Question: at which pressure does the lattice parameter a of RuAs2 (Pnnm) reach 5.421 Å, within 0.002 Å? Calculations with PBEsol in Quantum ESPRESSO 7.5 answer it. The calculations can be done at 0, 2, 4 and 6 GPa and at no other setting.

First run: 0 GPa, giving 5.437 Å. Because pressure usually shortens the lattice parameters and the current value is too high, the next setting to try is 2 GPa. This yields 5.420 Å. The tolerance is met. The search stops here. For exactly 5.421 Å, interpolation gives about 1.88 GPa.